The aim is to find which of 10 crystals with the Heusler structure has a lattice parameter a of 6.0971 Å, within 0.0100 Å. The lattice parameter a is calculated for one candidate at a time with LDA in GPAW 26.7.0.

Each candidate's mean atomic mass is known in advance and is given in the following table.

```
candidate  mean atomic mass (u)
Al2NiCu                      44
HfInCu2                     105
ScGaAg2                      83
TiZnIr2                     124
TiInCu2                      72
ZrInCu2                      83
LiAl2Pt                      64
HfAlPd2                     105
MgNi2Sn                      65
ScNi2Sn                      70
```

The next candidate was chosen using a trend from earlier results for crystals with the Heusler structure: a higher mean atomic mass mostly goes with a larger lattice parameter a.

1. We start with MgNi2Sn, which gives a lattice parameter a of 6.0125 Å.
2. The result is below the target, so we choose a crystal with a higher mean atomic mass, namely TiInCu2 (72 u). It gives 6.0888 Å.

The search stopped here, since this crystal gives the required value within the tolerance.